I wanted to find the strain along [0001] under uniaxial stress at which HfNbAlC (P-3m1) had a density of 8.360 g/cm³, to within 0.009 g/cm³, and ran PET-MAD-S 1.6 calculations in UPET to find it. The set of settings open to calculation was -1.5, 0, +1.5 and +3 %, and nothing else.

My first run was at +1.5 %. It gave 8.302 g/cm³.

Since stretching a crystal usually lowers its density and the current value was too low, the next run went to 0 %. That run gave 8.358 g/cm³. With that run inside the tolerance, the search was complete after two runs.